Adjusting the pressure to obtain the required minimum direct gap in MgScSe2I (I-4m2)

This section determines, by GLLB-SC calculations in GPAW 26.7.0, the pressure that brings the minimum direct gap of MgScSe2I (I-4m2) to 3.740 eV with a tolerance of 0.007 eV. Note on method: the structures were relaxed with r2SCAN ahead of, and independently of, the calculations reported here. It should be borne in mind that the workflow permits runs at 0, 1.5, 3, 4.5 and 6 GPa alone.

At 0 GPa, the starting point, the result is 3.779 eV.

Next is 3 GPa, which gives 3.739 eV. It was chosen because the first run, at an extreme of the range, gave a value above the target, so only one side of the range was left to search.

This falls within tolerance, so the search is complete after two runs.

An interpolation between runs places the exact value of 3.740 eV at around 2.92 GPa.